### Tuning the volume per atom of Si2GeO6 (C222) through the pressure

The task is to find the pressure at which Si2GeO6 (C222) has a volume per atom of 14.698 Å³. A deviation of 0.080 Å³ is allowed. Each run uses PBE in GPAW 26.7.0. The calculations can be done only at 0, 3, 6 and 12 GPa.

At 0 GPa, the first run gives 15.109 Å³.

The result so far is too high. We know that pressure lowers the volume per atom. So the next run uses 3 GPa. It gives 14.721 Å³.

The value lies within the tolerance. We stop after two runs.